# On the choice of biaxial strain in the (0001) plane for a specified band gap in MoN2 (P-6m2)

This section determines, by calculation with M11 in VASP, the biaxial strain in the (0001) plane that gives MoN2 (P-6m2) a band gap of 4.783 eV to within 0.020 eV. The crystal structures had previously been relaxed with r2SCAN. At settings other than 0, +0.75, +1.5 and +2.25 %, no runs could be done.

The search begins at +0.75 %, where the result is 5.064 eV. Being too high, the result calls for a change of setting whose direction is not yet known. The run at +2.25 % gives 4.791 eV. The deviation from the target is now within the tolerance, and the search is concluded.